We want the volume per atom of Ge (Pm-3m) to come to 20.16 Å³, within 0.02 Å³, and ask which share of Ge replaced by As achieves this. The answer comes from PBE calculations in VASP. We can carry out runs at 0, 50, 75 and 100 % and at no other settings.

We begin at 75 % and obtain 20.25 Å³. Too high, then. One point says nothing about direction, so we add a run at 0 % and obtain 19.93 Å³. By a straight-line estimate from the two latest runs, we need about 54 %. The closest setting is 50 %, which gives 20.15 Å³. This result lies within the tolerance, which completes the search.